Looking through crystals of space group Pnma for a target value of volume per atom

Goal: among 12 crystals of space group Pnma, find one with a volume per atom of 34.8 Å³ (tolerance 1.0 Å³). Each candidate is calculated separately in VASP at the PBEsol level. Listed below is the mean atomic mass of every candidate, known in advance.

| candidate | mean atomic mass (u) |
|---|---|
| Mg2Ge | 40.4 |
| Ca3AsN | 41.8 |
| LaScSe3 | 84.2 |
| CoB | 34.9 |
| RbPbBr3 | 106.5 |
| BaHfS3 | 82.4 |
| RbSrI3 | 110.8 |
| Ca2Ge | 50.9 |
| CeNiSn | 105.8 |
| Sr2Ge | 82.6 |
| YCu | 76.2 |
| MnHO2 | 22.0 |

Choice of candidate uses a trend from earlier results: among crystals of space group Pnma, those with a higher mean atomic mass mostly have a larger volume per atom.

Starting with RbSrI3, the volume per atom comes out at 43.3 Å³. The result is above target. Next comes LaScSe3, whose mean atomic mass is lower at 84.2 u, and it gives 24.9 Å³. By a straight-line estimate the target lies at a mean atomic mass of about 98.5 u. Next is CeNiSn (105.8 u), the closest left: 20.3 Å³. For CeNiSn the value went the wrong way. The mean atomic mass alone does not decide the outcome. To bring the value up, RbPbBr3 is chosen (mean atomic mass 106.5 u, higher). Result: 34.7 Å³. Search ends at RbPbBr3, which gives 34.7 Å³.